Which shear strain between [001] and [010] brings the minimum direct gap of Zn2SiGeN4 (P2_1) to 2.790 eV, within 0.010 eV, was established by successive PBE calculations with CP2K. Before the calculations, the structures were relaxed with r2SCAN. Only the settings 0, +2.25, +4.5 and +6.75 % can be examined, as the runs are restricted to these values.

Starting at +6.75 %, the calculation gives 2.692 eV. With the first run placed at one end of the range of settings and its result too low, the remaining candidates all lay on one side, and the following run, at +2.25 %, gave 2.822 eV. As the target lies between the results for +2.25 % and +6.75 %, the intermediate setting +4.5 % was calculated, with the result 2.768 eV. Although the target of 2.790 eV lies between the values obtained at the neighbouring settings +2.25 % and +4.5 %, neither value is within the tolerance, so the search found no setting. The nearest result, 2.768 eV, belongs to +4.5 %, and interpolating along a straight line gives about +3.6 % as the point where the target would be reached.